Screening crystals of space group C2/m for a desired Debye temperature

The aim is to find, among 17 crystals of space group C2/m, one with a Debye temperature of 220 K within 20 K. Candidates are calculated one at a time with PET-OMat-S in UPET.

From earlier calculations, the candidates have the following values of volume per atom.

| candidate | volume per atom (Å³) |
|---|---|
| NiIr7 | 14.1 |
| MnFe2Ni3 | 11.4 |
| Fe2NiPt | 12.7 |
| NiSnP2O8 | 11.7 |
| Al2NiAg | 14.6 |
| FeCo2Ni | 11.1 |
| Fe2Ni2Mo | 12.0 |
| TiTaV2C4 | 9.9 |
| SiSn | 27.6 |
| FeReB8 | 7.9 |
| LiPSe2 | 21.6 |
| Mg2TiMnPt2O8 | 12.6 |
| Y2ScInN4 | 13.5 |
| ZrNb4N5 | 11.3 |
| Ta2W2Mo3 | 16.5 |
| Ni2PbAs2H2O10 | 11.5 |
| Sc2Al3InN6 | 10.9 |

Within crystals of space group C2/m, earlier data show that crystals with a larger volume per atom mostly have a lower Debye temperature. This is used to direct the search.

1. The search begins with Fe2NiPt. Its Debye temperature is calculated as 363 K.
2. As the value is above the target, Ta2W2Mo3 is tried next, having a larger volume per atom (16.5 Å³). It yields 335 K.
3. This is too high, so a crystal with a larger volume per atom is taken next: LiPSe2, whose volume per atom is 21.6 Å³. It gives 218 K.

The crystal therefore meets the requirement, and the search stops after three runs.